Among 12 sheets that contain lead, I looked for one with an ionisation energy of 6.74 eV to within 0.10 eV, running PBE in CP2K on one candidate after the other. Earlier calculations give the mean nearest-neighbour distance for every candidate, listed below.

| candidate | mean nearest-neighbour distance (Å) |
|---|---|
| AgPb4ClO4 | 2.328 |
| Sn2Pb2S3O | 2.465 |
| CdPbBr4 | 2.876 |
| PbCl2 | 2.956 |
| PbF2 | 2.508 |
| PbSe | 2.840 |
| PbBr2 | 3.096 |
| SnPbO2 | 2.310 |
| PbBi2Te4 | 3.166 |
| PbSb2Te4 | 3.127 |
| Sn2Pb2SO3 | 2.264 |
| SnPbI4 | 3.246 |

Earlier results for sheets that contain lead show that those with a larger mean nearest-neighbour distance mostly have a higher ionisation energy. That guides the choice of the next candidate. Starting with Sn2Pb2SO3, the calculated ionisation energy is 4.37 eV. Too low. The next candidate is PbCl2, whose mean nearest-neighbour distance is larger at 2.956 Å, and it gives 7.48 eV. Linearly, the last two results point to a mean nearest-neighbour distance near 2.791 Å. The next candidate is PbSe, whose mean nearest-neighbour distance of 2.840 Å is nearest, and it gives 4.58 eV. From the last two results, the linear estimate is a mean nearest-neighbour distance of about 2.926 Å. Among those left, CdPbBr4 is nearest with 2.876 Å. It gives 6.78 eV. With this result inside the tolerance, the search is complete after four runs.